**Finding the strain along [0001] under uniaxial stress that gives CuPt (R-3m) a chosen mean nearest-neighbour distance**

This section finds the strain along [0001] under uniaxial stress at which the mean nearest-neighbour distance of CuPt (R-3m) comes to 2.7109 Å, within 0.0020 Å, using calculations with PBE in GPAW 26.7.0. Calculations are available only at -1, 0, +1 and +2 %.

The calculation at 0 %, the first in the series, gives 2.6814 Å. The value found up to this point is too low. Stretching a crystal usually moves its atoms apart, so the search moves to +1 %, where the result is 2.6965 Å. A linear estimate from the two latest runs gives about +2.0 %. Running at +2 %, the closest available setting, yields 2.7121 Å. Since the value is now within the tolerance, no further runs are needed. The search took three runs in all.